Our aim is a crystal with an effective hole mass of 2.683 mₑ, within 0.100 mₑ, among 14 crystals that contain magnesium. We calculate candidates one after the other with SCAN in VASP. These calculations start from structures that we relax beforehand with PBEsol. The following table collects the band gap of the candidates from earlier calculations.

| candidate | structure | band gap (eV) |
|---|---|---|
| Mg2GeO4 | P-3m1 | 4.04 |
| Mg2TiO4 | P-3m1 | 4.90 |
| Mg3Zn2O5 | R-3m | 3.03 |
| MgZnGe2O4 | P3m1 | 0.68 |
| Mg2SiO4 | P-3m1 | 5.47 |
| MgZrAl2O6 | P4/mmm | 2.36 |
| Mg2Pb3SeS4 | R3m | 0.52 |
| Mg2TiGeO6 | R3 | 3.71 |
| MgPbTeSe | R3m | 0.69 |
| MgCd4Te2Se3 | R3m | 0.70 |
| MgAs2O6 | C2/m | 2.71 |
| MgZn3Se4 | Cm | 2.06 |
| MgZn4Te2Se3 | R3m | 1.20 |
| Mg2ZnO3 | P-3m1 | 3.79 |

For crystals that contain magnesium, earlier results show that the effective hole mass mostly rises with the band gap, with a larger band gap giving a larger effective hole mass. This steers the search. We start with Mg2ZnO3, which gives 1.110 mₑ. Too low. We therefore turn to Mg2SiO4, whose band gap is larger at 5.47 eV, and obtain 3.289 mₑ. The linear estimate through the last two points is a band gap of 5.00 eV. The nearest candidate still open is Mg2TiO4, with 4.90 eV. The result is 2.585 mₑ. With this result the crystal matches 2.683 mₑ, and the search stops after three runs.